**Pressure needed for a chosen change in volume per atom in SrBiSbO6 (P312)**

At which pressure does the change in volume per atom of SrBiSbO6 (P312) reach -16.561 %, within 0.500 %? We answer this with PET-OMat-S calculations in UPET. Calculations exist for 5, 10, 15 and 20 GPa and for no other settings.

At 10 GPa, the first run gives -10.217 %. The result is above the target. A single run cannot tell the direction, so the next one is at 15 GPa. It gives -13.718 %. From the last two runs, a straight line hits the target at roughly 19.1 GPa. At 20 GPa, the closest setting, the result is -16.667 %. The result meets the tolerance. We stop here.